Using mBJ in VASP, we calculate the minimum direct gap of 11 crystals of space group R-3m one at a time until one comes to 2.838 eV, within 0.200 eV. Note for reference: the atomic positions and cells were relaxed with HSE06 before these calculations were run. The table below gives the known mean atomic mass of each candidate.

| candidate | mean atomic mass (u) |
|---|---|
| CuScO2 | 35.1 |
| AlCuO2 | 30.6 |
| AlAgO2 | 41.7 |
| AlAgSe2 | 73.2 |
| Ga4C3 | 45.0 |
| Al4C3 | 20.6 |
| ScAgO2 | 46.2 |
| MgCN2 | 16.1 |
| ScAuO2 | 68.5 |
| LaCuO2 | 58.6 |
| LiScO2 | 21.0 |

In earlier results for crystals of space group R-3m, candidates with a higher mean atomic mass have mostly had a smaller minimum direct gap, which points the search in a useful direction. Our first choice is LiScO2. Its minimum direct gap is 6.223 eV. Too high. The next candidate, ScAuO2, has a higher mean atomic mass (68.5 u) and gives 2.620 eV. Too low. The next candidate, LaCuO2, has a lower mean atomic mass (58.6 u) and gives 2.861 eV. So this crystal is the answer, matching 2.838 eV closely enough.